We set out to find which of 13 crystals of space group R-3m has a maximum zone-centre phonon frequency without LO shift of 265 cm⁻¹, within 20 cm⁻¹, calculating the maximum zone-centre phonon frequency without LO shift with vdW-DF-C09 in SIESTA for one candidate at a time.

The table below lists the volume per atom of the candidates, taken from calculations carried out earlier.

```
candidate  volume per atom (Å³)
MgHgO2                    13.42
CaCl2                     26.16
CoPtO2                    10.18
LiBiBr4                   27.38
CdCl2                     23.93
Bi2Te3                    34.47
ZnCl2                     20.49
NiBr2                     22.37
GaHgSe2                   21.84
LiLaBr4                   26.99
Sb2Te2Se                  30.92
NaN3                      14.30
NbAgP2                    16.77
```

The selection was guided by the trend seen earlier for crystals of space group R-3m, in which a larger volume per atom mostly comes with a lower maximum zone-centre phonon frequency without LO shift. We began with MgHgO2 and obtained a maximum zone-centre phonon frequency without LO shift of 653 cm⁻¹. This is too high, so we turned next to a crystal with a larger volume per atom, namely NbAgP2, whose volume per atom is 16.77 Å³. It gave 355 cm⁻¹. Following a straight line through the previous two results, we looked for a volume per atom near 17.78 Å³. The best match left was ZnCl2, with 20.49 Å³, and it gave 263 cm⁻¹. That matches the target of 265 cm⁻¹, and the search was complete.